The task is to find, among 11 films with (101) faces, one with an electron affinity of 3.093 eV within 0.100 eV. Candidates are calculated one by one with HSE06@PBE in GPAW 26.7.0. Before these calculations, the structures had been relaxed with r2SCAN.

Earlier calculations give the band gap of each candidate:

```
candidate      crystal structure              film  band gap (eV)
ZnIn2Se4(101)              I-42m             5.1 Å          2.187
PtS(101)                P4_2/mmc            12.1 Å          1.359
Na4SeS(101)               P4/mmm             7.7 Å          3.086
Hf2N2O(101)               I4/mmm            11.2 Å          3.554
InTlTe2(101)              I4/mcm            10.9 Å          1.357
SiGe2(101)              I4_1/amd  11.6 Å, H-capped          1.621
GeO2(101)                 rutile             4.8 Å          5.272
Bi2SeO2(101)              I4/mmm             7.4 Å          2.602
TlS(101)                  I4/mcm             5.1 Å          2.203
RbInTe2(101)              I4/mcm            11.3 Å          2.099
NaReO4(101)               I4_1/a             9.8 Å          5.425
```

Among films with (101) faces, a larger band gap has mostly gone with a smaller electron affinity in earlier results, and the search uses this as a guide.

The search starts with Bi2SeO2(101), which gives 2.744 eV.

This is too low, so the next candidate has a smaller band gap: RbInTe2(101), at 2.099 eV. It gives 3.058 eV.

This is the crystal that was looked for, and the search stops here.